Matching a wanted density within a set of crystals of space group R-3m that contain selenium

Here we search 15 crystals of space group R-3m that contain selenium for a density of 8.7 g/cm³, allowing 0.2 g/cm³. The calculations use LDA in VASP and treat one candidate at a time. We already know the mean atomic mass of each crystal, and the table gives these values.

| candidate | mean atomic mass (u) |
|---|---|
| RbLaSe2 | 95.6 |
| Pb4Te3Se | 161.3 |
| Mg5Te3Se2 | 66.2 |
| CdSn3Se2S2 | 86.3 |
| Bi2Se3 | 131.0 |
| LiAlSe2 | 48.0 |
| NaTlSe2 | 96.3 |
| Cs2CdSe2O6 | 57.5 |
| Pb2SeS | 131.4 |
| Rb2CdSe2O6 | 48.8 |
| MnZnTeSe | 81.7 |
| MnCdTeSe | 93.5 |
| MnHgTeSe | 115.5 |
| Sb2Se3 | 96.1 |
| Ge2SeS3 | 53.4 |

Among crystals of space group R-3m that contain selenium, a higher mean atomic mass has mostly gone together with a higher density in earlier results. This helps us decide which candidate to try next.

For Rb2CdSe2O6, the first crystal we calculate, the density is 5.0 g/cm³. Since the value is too low, the next candidate should have a higher mean atomic mass. We take Bi2Se3, with 131.0 u, which gives 8.0 g/cm³. A linear estimate gives a mean atomic mass of about 150.2 u. Among the remaining candidates, Pb4Te3Se comes closest at 161.3 u. It gives 8.6 g/cm³. This is close enough to the target, so we have found the crystal in question.